The search here runs through 9 crystals of space group P2/m, looking for a Fermi velocity of 3.76 ×10⁵ m/s within 0.09 ×10⁵ m/s. Each candidate is calculated in turn with PBE, using SIESTA 5.4.2. Earlier calculations already give the volume per atom of each candidate, as the table shows.

```
candidate,volume per atom (Å³)
NiPtMo2,14.579
Fe2NiPt,12.836
FeNiPdPt,13.689
Cu2AgIr,14.191
FeNiPtIr,13.560
ScCrMo2,15.782
Au2PdPt,16.723
CoCu2Ag,13.333
NbW2Mo,16.500
```

For crystals of space group P2/m, earlier calculations suggest that the Fermi velocity is mostly higher when the volume per atom is larger. The choice of candidates follows that trend. First up is CoCu2Ag, with a result of 2.90 ×10⁵ m/s. Since the value is below the target, Cu2AgIr follows, its volume per atom of 14.191 Å³ being larger. It returns 3.77 ×10⁵ m/s. This crystal fits, and the search ends here.